**Setting the band gap of CaC2 (I4/mmm) by biaxial strain in the (001) plane**

Task: find the biaxial strain in the (001) plane at which the band gap of CaC2 (I4/mmm) reaches 3.088 eV, within 0.020 eV. Calculations use B3LYP in PySCF 2.15.1. Geometry relaxation was done with a different method, PBEsol, before these calculations. Runs are possible at 0, +1.5, +3 and +4.5 % only.

We begin at +1.5 % and get 3.238 eV. The value is above target. To find the direction, we run at +3 %. Result: 3.380 eV.

A straight line through the last two runs reaches the target at about −0.1 %. The nearest available setting is 0 %. It gives 3.080 eV. This falls within the tolerance, and the search is done.